To identify which of 12 crystals of space group P6_3mc reaches a bulk modulus of 67.48 GPa within 7.00 GPa, the bulk modulus is calculated candidate by candidate with r2SCAN as implemented in the unnamed code. The mean nearest-neighbour distance of each candidate, known from earlier calculations, is listed in the following table.

```
candidate  mean nearest-neighbour distance (Å)
KSnSb                                   3.1300
TaSiC2                                  1.9606
CdS                                     2.5450
MoSiC2                                  1.9294
Zn2HgTe3                                2.6817
ZnHgSe2                                 2.5091
Ga2InAs3                                2.4857
HgZnTe2                                 2.6982
NaHgP                                   2.6406
Ga2InN3                                 1.9706
AlGaInP3                                2.3962
Zn2CdO3                                 1.9927
```

Earlier results for crystals of space group P6_3mc show that those with a larger mean nearest-neighbour distance mostly have a lower bulk modulus. This trend was used to guide the choice of candidates. The first candidate is AlGaInP3, for which a bulk modulus of 80.25 GPa is obtained. To lower the result, a crystal with a larger mean nearest-neighbour distance is selected: Ga2InAs3 (2.4857 Å). Its calculation yields 65.32 GPa. This crystal meets the target within the tolerance and is thus the one being looked for.